# Finding the biaxial strain in the (0001) plane that gives SrHfO3 (R-3) a set minimum direct gap

We want to find the biaxial strain in the (0001) plane at which the minimum direct gap of SrHfO3 (R-3) reaches 4.670 eV, within 0.020 eV. We answer this with calculations using v2-sregTM in VASP. The relaxation of the structures was done beforehand, with r2SCAN. Only the following settings are possible for the runs: -1, 0, +1 and +2 %.

At 0 %, the first run gives 4.617 eV. That is too low. To find out which way to go, we make a second run at -1 %. The result is 4.726 eV. Between -1 % and 0 % there is no other setting. The target of 4.670 eV lies between their results, but neither is within the tolerance. The closest is 0 %, with 4.617 eV. A linear estimate gives about -0.5 %.